To find a longitudinal speed of sound of 5.148 km/s, within 0.050 km/s, among 12 crystals of the Cu3Au type that contain rhodium, we evaluate the candidates one at a time with PET-OMAD-S in UPET. Earlier calculations supply the volume per atom for all candidates, and the table below lists them.

| candidate | volume per atom (Å³) |
|---|---|
| ZrRh3 | 14.84 |
| PtRh3 | 13.83 |
| RhIr3 | 13.90 |
| RhRu3 | 13.38 |
| VRh3 | 13.21 |
| HfRh3 | 14.72 |
| Rh3Ru | 13.44 |
| AgRh3 | 14.18 |
| Rh3Ir | 13.63 |
| Ag3Rh | 15.80 |
| NbRh3 | 14.20 |
| TiRh3 | 13.69 |

Among crystals of the Cu3Au type that contain rhodium, a larger volume per atom mostly goes with a lower longitudinal speed of sound, as earlier results show. The search uses this to pick candidates.

The search starts with Ag3Rh, whose longitudinal speed of sound comes out at 4.148 km/s. To raise the result, the next candidate is HfRh3, whose volume per atom of 14.72 Å³ is smaller. It gives 5.170 km/s. The search therefore ends with this crystal, after two runs.